Selecting from crystals that contain phosphorus by density

Which of 10 crystals that contain phosphorus has a density of 4.63 g/cm³, within 0.10 g/cm³? To answer this, we calculate the density with optB88-vdW in SIESTA, one candidate at a time.

The mean atomic mass is already known for every candidate and is listed in the table below.

```
candidate    structure  mean atomic mass (u)
Al7Sb3P4           R3m                    48
Au2PTe3I2           Pm                   133
La2CdP2Te        P-6m2                    97
Ga4P3N           P-43m                    48
In6AsP5             Cm                    77
GaInAsP           P3m1                    73
Sc2GaP3          P-6m2                    42
GaP        zinc blende                    50
ZrMoP2            Imm2                    62
AlGaIn4P6         P3m1                    62
```

In earlier results for crystals that contain phosphorus, the mean atomic mass and the density have mostly risen together, so that a higher mean atomic mass usually means a higher density. We follow this pattern when choosing the next candidate. First we calculate Al7Sb3P4 and obtain 3.21 g/cm³. Below the target: a higher mean atomic mass is needed, and In6AsP5, at 77 u, gives 4.64 g/cm³. This crystal therefore meets the target, and the search stops after two runs.